Identifying a crystal with the required minimum direct gap from among crystals that contain lead

The task is to find which of 14 crystals that contain lead has a minimum direct gap of 2.3 eV, to within 0.1 eV. The minimum direct gap is calculated for one candidate at a time with mBJ in VASP. The geometries used here are those obtained from an earlier relaxation with r2SCAN.

Each candidate's mean atomic mass is known in advance, as shown here.

| candidate | mean atomic mass (u) |
|---|---|
| Zr2HfPb3O9 (Cmmm) | 75 |
| Mg2PbTe2Se (Imm2) | 98 |
| HfSn2Pb3O9 (Cmmm) | 79 |
| HgPbS2 (P3m1) | 118 |
| MgPb4Se2S3 (Cm) | 111 |
| ScTaPb2O6 (P4/mmm) | 74 |
| Sn5PbTe6 (C2/m) | 131 |
| Ge3PbO8 (C2/m) | 46 |
| V2Pb3O8 (C2) | 65 |
| Pb2SeS (C2/m) | 131 |
| PbS (P6_3/mmc) | 120 |
| YTaPb2O6 (Pmm2) | 78 |
| Tl2SnPbF6 (P4/mmm) | 85 |
| SiPbO3 (cubic perovskite) | 57 |

Among crystals that contain lead, a higher mean atomic mass has generally gone with a smaller minimum direct gap in earlier results, and the search is steered accordingly. First candidate: V2Pb3O8, giving a minimum direct gap of 3.3 eV. Since the value is too high, the search moves to a higher mean atomic mass and takes Mg2PbTe2Se (98 u), which yields 2.3 eV. The result lies within tolerance of the target of 2.3 eV, so the search closes with this crystal.